Candidates are calculated one after another until one has a volume per atom of 13.2 Å³, within 0.4 Å³. The pool holds 13 crystals that contain tin. The method is SevenNet-0+D3(BJ) in SevenNet. For each candidate, the mean atomic mass is known in advance:

```
candidate           mean atomic mass (u)
Ti2SiSnO8 (Imm2)                    30.9
SiGe2SnO8 (C2/m)                    35.0
Hf2GeSnO8 (Cmm2)                    56.4
PtSn2S6 (C2/m)                      69.4
HfSi2GeSn2N8 (Cm)                   46.9
SrSnO3 (I4/mcm)                     50.9
HfSi2SnO8 (Imm2)                    40.1
GeSnO4 (P2_1/c)                     42.6
ZnSn7O8 (Cm)                        64.0
ZrSnPb2O6 (Cm)                      72.0
Sn3PbO4 (Amm2)                      78.4
SnSiO4 (F-43m)                      35.1
Ca2HfSnO6 (P4/mmm)                  47.3
```

Earlier results for crystals that contain tin show a trend. Those with a higher mean atomic mass mostly have a larger volume per atom. This guides the choice of candidate.

First, HfSi2SnO8 is calculated. It gives 10.1 Å³.

This is below the target. The next candidate should have a higher mean atomic mass. The choice is SrSnO3 (50.9 u), which gives 13.5 Å³.

This is the crystal sought. The search stops after two runs.